Target: ionisation energy of 4.49 eV, tolerance 0.08 eV. Candidates: 10 films with (110) faces. Method: PBEsol. Program: Quantum ESPRESSO. Calculations are made one candidate at a time. The candidates and their band gap, as obtained in earlier calculations:

\begin{tabular}{lrrr}
\hline
candidate & crystal structure & film & band gap (eV) \\
\hline
GaP(110) & – & 10 Å, P at the surface & 0.858 \\
BeTe(110) & zinc blende & 7.9 Å & 1.709 \\
AlSb(110) & zinc blende & 4.4 Å & 1.360 \\
LiF(110) & rock salt & 4.3 Å & 5.749 \\
YScN2(110) & P4/mmm & 4.7 Å & 0.282 \\
YAl2N3(110) & Cmc2\_1 & 15.0 Å & 2.155 \\
ZnTe(110) & zinc blende & 8.6 Å & 1.859 \\
InSb(110) & zinc blende & 13.8 Å & 0.504 \\
GaN(110) & zinc blende & 15.9 Å & 1.562 \\
Na2Se3(110) & Cmc2\_1 & 11.6 Å & 0.876 \\
\hline
\end{tabular}

For films with (110) faces, earlier results indicate that band gap and ionisation energy mostly rise together: a larger band gap goes with a higher ionisation energy. This relation is used to select candidates.

For YScN2(110), the first crystal calculated, the ionisation energy comes out as 2.84 eV.

Since the value falls short of the target, the search moves to a larger band gap. ZnTe(110), at 1.859 eV, gives 5.18 eV.

Joining the last two results by a straight line gives a band gap of about 1.394 eV for the target. The closest candidate left is AlSb(110), at 1.360 eV, which yields 5.16 eV.

Above target. Selecting a smaller band gap: InSb(110), band gap 0.504 eV, result 4.53 eV.

This crystal meets the criterion, which concludes the search.